### How the biaxial strain in the (001) plane sets the density of GaInTeSe (Ima2)

Our aim is a density of 5.46 g/cm³ for GaInTeSe (Ima2), within 0.01 g/cm³, by choosing the biaxial strain in the (001) plane. We find the right setting through PBE calculations done with VASP 6.6.1. For this question, results are available only for -0.75, 0, +0.75 and +1.5 %.

The first run, at 0 %, gives 5.56 g/cm³. We know that stretching a crystal usually lowers its density. With the current value too high, this points to +0.75 % as the next setting, and the run there gives 5.51 g/cm³.

A straight line through the last two runs reaches the target at about +1.50 %. The nearest setting available is +1.5 %, which gives 5.46 g/cm³. The result is within the tolerance of the target value, so no further runs are needed. In total the search took three runs.